## Worked example: which pressure yields the wanted density for HgS (zinc blende)

We want the pressure at which HgS (zinc blende) has a density of 10.1 g/cm³. A deviation of up to 0.1 g/cm³ is acceptable. The calculations use LDA in the unnamed plane-wave code. The allowed settings are -2, -1, 0, 0.9, 2.1, 4.5, 9, 22.5 and 30 GPa, and no others.

We begin at 0 GPa. The result is 7.9 g/cm³. We have a value that is too low. It is known that pressure raises the density. That points the search toward 2.1 GPa. With 2.1 GPa we obtain 8.1 g/cm³. The linear estimate is 23.10 GPa. Of the available settings, 22.5 GPa is nearest. It yields 9.7 g/cm³. We draw a straight line through the last two results. It meets the target near 27.60 GPa. We run at 30 GPa, the closest setting, and get 10.1 g/cm³. At 30 GPa we obtain 10.1 g/cm³. This lies within the tolerance, so the answer is 30 GPa. The search used four runs.

The table below lists all runs described above. They appear in the order in which they were made.

```
pressure (GPa)  density (g/cm³)
0                           7.9
2.1                         8.1
22.5                        9.7
30                         10.1
```